Lattice parameter a of Sb2O5 (P2_1/c) as a function of pressure

The aim is to find the pressure at which the lattice parameter a of Sb2O5 (P2_1/c) reaches 9.621 Å, within 0.020 Å. This is determined by calculations with PBEsol in the unnamed code. Calculations are available only at the following settings: 0, 2.5, 5 and 10 GPa.

An initial calculation at 2.5 GPa yields 9.718 Å. The present value is too high. As pressure usually shortens the lattice parameters, the appropriate next setting is 5 GPa. The calculation at this setting gives 9.634 Å. This value agrees with the target of 9.621 Å within the tolerance, so no further run is required.